# Tuning the ionisation energy of GeSnBi4Te8 (single layer) by biaxial strain in its plane

GeSnBi4Te8 (single layer), ionisation energy. Want 5.11 eV, within 0.01 eV. Will scan biaxial strain in its plane. r2SCAN calculations in VASP. We can compute at 0, +1.2, +2.4 and +3.6 % and at no other settings.

Started at +1.2 %. Result: 5.21 eV. Value too high so far. Direction unknown, so tried +3.6 %. Got 5.38 eV. By a straight line through the last two points, the target lies at about -0.2 %. The run at 0 %, the closest setting available, gives 5.11 eV. That is within the tolerance. We stop here.